At which share of Co replaced by Ni does the longitudinal speed of sound of Co3RhRu (Cm) reach 5.9 km/s, within 0.1 km/s? We answer this with PET-OMat-S calculations in UPET. Keep in mind that runs are possible only at 0, 33.3, 66.7 and 100 %.

The first run, at 33.3 %, gives 5.4 km/s. The result falls short of the target. To see which way to go, we make a second run at 0 %, giving 4.9 km/s. Drawing a straight line through the last two points, we expect the target at about 67 %. At 66.7 %, the nearest setting we can use, the result is 5.7 km/s. We moved in the right direction, just not far enough. The next run, at 100 %, gives 5.9 km/s. With this, we are within the tolerance of the target, and no further runs are needed.